## Search over strain along [110] under uniaxial stress for a target minimum direct gap in Sc2AlGaN4 (I-4)

The question was at which strain along [110] under uniaxial stress the minimum direct gap of Sc2AlGaN4 (I-4) reaches 3.269 eV, within 0.007 eV. We answered it with r2SCAN calculations in the unnamed code. The possible settings were -3, -1.5, 0, +1.5 and +3 %, and runs were restricted to these.

The search began at 0 %. The result was 3.327 eV. The value was above the target. Since the direction was not yet known, we tried -3 % next and got 3.214 eV. Following a straight line through the last two points, the target should be reached near -1.5 %. We used -1.5 %, the nearest available setting, and obtained 3.267 eV. This was within the tolerance, so the search ended after three runs.